Tuning the mean nearest-neighbour distance of Mg4CdO5 (I-4m2) by biaxial strain in the (001) plane

The aim is to find the biaxial strain in the (001) plane at which the mean nearest-neighbour distance of Mg4CdO5 (I-4m2) reaches 2.017 Å, within 0.001 Å. Calculations with PET-OMat-S in UPET answer this. Only the settings -2.4, -1.6, -0.8 and 0 % were available for the runs.

The starting point is 0 %. It gives 2.021 Å. The result so far is too high. It is known that stretching a crystal usually moves its atoms apart. The next run therefore uses −1.6 %. It gives 2.014 Å. By a linear estimate, the target lies at roughly −0.91 %. The run is made at −0.8 %, the nearest available setting. It returns 2.018 Å. The result is within the tolerance. No further runs are needed.